I looked for the strain along [0001] under uniaxial stress at which ZrN (NiAs type) has a uniaxial stress of 2.461 GPa, allowing 0.500 GPa either way, using PBEsol in Quantum ESPRESSO. The calculations can only be carried out at -1, -0.5, +0.5 and +1 %, so the answer is limited to these settings.

The calculation at −1 %, the first of the series, gave −5.144 GPa.

With the result too low, I relied on the fact that more stretching needs more tensile stress. That points towards +0.5 %, which gave 2.459 GPa.

With this result the target is met within the tolerance, after two runs.